### Target minimum direct gap of Sc2HfO5 (Cmc2_1): search over the strain along [100] under uniaxial stress

We search for the strain along [100] under uniaxial stress that gives Sc2HfO5 (Cmc2_1) a minimum direct gap of 4.830 eV within 0.008 eV. The minimum direct gap is calculated with WC in SIESTA 5.4.2. Only the settings -3.6, -2.4, -1.2 and 0 % are available for calculation.

The first run, at 0 %, gives 4.673 eV. A value that is too low at the end of the range leaves only one direction open. This was the case for the first run. The next run used -2.4 %. The calculation gave 4.779 eV. A straight line through the last two runs reaches the target at about -3.6 %. The nearest available setting is -3.6 %, which gives 4.825 eV. This is within the tolerance. The search is complete.

The table below summarizes the runs described above in their original sequence.

| strain (%) | minimum direct gap (eV) |
|---|---|
| 0 | 4.673 |
| -2.4 | 4.779 |
| -3.6 | 4.825 |